At what pressure does TiNbPb2O6 (P4/mmm) attain a mean nearest-neighbour distance of 2.12 Å, to within 0.01 Å? Calculations with PBE in Quantum ESPRESSO 7.5 are used to answer this. Calculations are available only at the following settings: 0, 5, 10, 15 and 20 GPa.

A first calculation is made at 0 GPa and returns 2.18 Å.

So far the value is too high. It is known that pressure usually brings the atoms closer together. The search therefore moves to 5 GPa, and the result is 2.16 Å.

The last two results, joined by a straight line, point to about 15.0 GPa. Calculation at the nearest available setting, 15 GPa, returns 2.12 Å.

This value satisfies the tolerance, and the search therefore ends.